Finding the strain along [100] under uniaxial stress that gives ZrPtSe4 (P2/m) a target density

Goal: a density of 7.61 g/cm³ for ZrPtSe4 (P2/m), within 0.01 g/cm³, by varying the strain along [100] under uniaxial stress. All runs use LDA in the unnamed code. Calculations can be run at -1.5, 0, +1.5 and +3 % and at no other settings.

Starting at +1.5 %, the result is 7.69 g/cm³. So far the value is too high. Given that stretching a crystal usually lowers its density, +3 % is run next and produces 7.61 g/cm³. This is within the tolerance, so the search ends.